Determining the biaxial strain in the (0001) plane that yields a target mean nearest-neighbour distance in MgTe (wurtzite)

The question considered here is which biaxial strain in the (0001) plane brings the mean nearest-neighbour distance of MgTe (wurtzite) to 2.8016 Å, to within 0.0010 Å. It is answered by calculations in VASP with PBEsol. Runs were possible at -2.4, -1.2, 0, +1.2 and +2.4 % only, and the discussion below is confined to these settings.

The search begins at 0 %, where the result is 2.7878 Å. At +2.4 %, the calculation gives 2.8012 Å. This setting was selected because the preceding value was too low and because stretching a crystal usually moves its atoms apart. The result agrees with the target of 2.8016 Å to within the tolerance, so no further runs are required.